At which biaxial strain in the (100) plane does the density of Zr3N2O3 (Cmc2_1) reach 4.95 g/cm³, within 0.01 g/cm³? This is answered by calculations with MACE-MPA-0 in MACE 0.3.16. Runs can be carried out at -2, -1, 0, +1 and +2 %, and at no other setting.

Starting at 0 %, the calculation gives 4.90 g/cm³. Result so far: too low. Physical basis for the next step: stretching a crystal usually lowers its density. Next setting: -2 %, giving 5.00 g/cm³.

A straight line through the last two runs reaches the target at about -1.0 %. The nearest available setting is -1 %, which gives 4.95 g/cm³. Since this value is within the tolerance, no further run is needed. In total, the search took three runs.